To find which of 10 crystals of the Cu3Au type that contain tin had a shear modulus of 56 GPa (tolerance 2 GPa), I calculated the shear modulus candidate by candidate using UPET 0.3.1 with PET-OMat-S.

For each candidate, the mean nearest-neighbour distance from earlier calculations is shown in the table.

| candidate | mean nearest-neighbour distance (Å) |
|---|---|
| Mg3Sn | 3.17 |
| YSn3 | 3.34 |
| Pt3Sn | 2.87 |
| Ti3Sn | 2.94 |
| Ni3Sn | 2.63 |
| La3Sn | 3.57 |
| LaSn3 | 3.41 |
| CeSn3 | 3.34 |
| CaSn3 | 3.38 |
| Pd3Sn | 2.86 |

I relied on a trend seen in earlier results for crystals of the Cu3Au type that contain tin: a larger mean nearest-neighbour distance mostly came with a lower shear modulus.

The first candidate was Mg3Sn, and its shear modulus came out as 19 GPa.

Since the value was too low, I went for Ni3Sn, with a smaller mean nearest-neighbour distance of 2.63 Å. It came out at 75 GPa.

Joining the last two results with a straight line gave about 2.81 Å for the mean nearest-neighbour distance needed. I picked Pd3Sn (2.86 Å), the nearest one left, and got 56 GPa.

With 56 GPa, Pd3Sn met the target, and I stopped there after three runs.